The in-plane stress of ZrHfMo4N6 (P312) should come to −2.982 GPa, within 0.600 GPa. Runs with r2SCAN in the unnamed plane-wave code search for the biaxial strain in the (0001) plane that gives it. We can run at -1, -0.5, +0.5 and +1 % only.

At +1 %, the first run gives 5.771 GPa. More stretching needs more tensile stress. With the current value too high, the next setting is −0.5 %, which yields −3.119 GPa. With this result inside the tolerance, the search is complete.